Target density of states near the Fermi level 0.497 states/eV per atom, tolerance 0.030 states/eV per atom, among 11 crystals that contain nitrogen. Calculations one candidate at a time, LDA+SOC in FLEUR. Structures: relaxed with PBEsol before these calculations. The mean atomic mass is already known for each candidate:

\begin{tabular}{lrr}
\hline
candidate & structure & mean atomic mass (u) \\
\hline
TiNbCN & P4/mmm & 42 \\
ZrN & rock salt & 53 \\
ZrHfN2 & P6\_3/mmc & 74 \\
ZrNbCN & P4/mmm & 53 \\
ScN & rock salt & 29 \\
ZrN & NiAs type & 53 \\
La3InN & Pm-3m & 109 \\
NbN & rock salt & 53 \\
MoN & rock salt & 55 \\
La3AlN & Pm-3m & 92 \\
La3YN & Pm-3m & 104 \\
\hline
\end{tabular}

Earlier results for crystals that contain nitrogen show that a higher mean atomic mass mostly goes with a higher density of states near the Fermi level. This guides the choice of the next candidate. The first candidate, ZrHfN2, gives 0.116 states/eV per atom. Since the value is below the target, La3InN follows, with its higher mean atomic mass of 109 u. It gives 0.512 states/eV per atom. The target was 0.497 states/eV per atom, and this crystal meets it. Search stopped after two runs.